For Sc2O3 (R-3) I look for the share of Sc replaced by Ga that brings the mean nearest-neighbour distance to 1.962 Å, give or take 0.007 Å, using PBEsol in VASP 6.6.1. Runs are possible at 0, 25, 50, 75 and 100 % only, so I have to work with those points.

The first setting I try is 50 %. Result: 2.001 Å. That is too high, and one run does not tell me which way to move, so I try 0 % next. It gives 2.055 Å. Drawing a straight line through the last two results, I expect the target near 86 %. I run the closest setting, 75 %, and get 1.964 Å. The result matches the target of 1.962 Å closely enough, so I end the search.